Sought: the strain along [110] under uniaxial stress at which the density of ZnSe (zinc blende) reaches 5.334 g/cm³, within 0.005 g/cm³. This is answered by calculations with PBEsol in Quantum ESPRESSO. Runs can be performed at the following settings only: -2.4, -1.2, 0, +1.2 and +2.4 %.

A first run at 0 % gives 5.371 g/cm³.

The value so far is too high. Since stretching a crystal usually lowers its density, +1.2 % was run next. It gave 5.346 g/cm³.

The direction was right, the step too short. The next run, at +2.4 %, gives 5.323 g/cm³.

A target of 5.334 g/cm³ falls between the results of the adjacent settings +1.2 % and +2.4 %. Both miss the tolerance. The best available is +2.4 %, at 5.323 g/cm³. The target is reached at about +1.8 % on a straight line between the two results.